## Which of the crystals that contain zirconium came closest to the wanted effective electron mass

In this example we had 11 crystals that contain zirconium and wanted to find one with an effective electron mass of 2.395 mₑ, within 0.080 mₑ. We calculated the effective electron mass with PBE in SIESTA, one candidate at a time. We began by looking up the band gap of each candidate, which earlier calculations had already provided. These values are collected here.

```
candidate   structure  band gap (eV)
Zr2SiGeO8        Cmmm           1.03
SrZrAl2O6         R32           3.45
Sr2ZrHfO6        P4mm           3.36
Y2ZrO5           C2/c           4.18
ZrHf2SiO8        Pmm2           1.60
BaZrAl2O6       I-42m           2.99
PbZrO3           Amm2           2.63
Ca3ZrSn2O9       Cmmm           2.02
Sc2ZrSiO7      Cmc2_1           2.24
Sr2ZrPbO6       Fm-3m           2.03
SrZrSnPbO6     P4/mmm           1.31
```

Our choice was guided by earlier results for crystals that contain zirconium. In those, a larger band gap had mostly come with a larger effective electron mass. The search started with Sr2ZrHfO6. The calculation gave 0.589 mₑ. Too low. We moved to a crystal with a larger band gap and chose Y2ZrO5, at 4.18 eV. Its result was 2.442 mₑ. We found our crystal: Y2ZrO5, with 2.442 mₑ. In total we made two runs.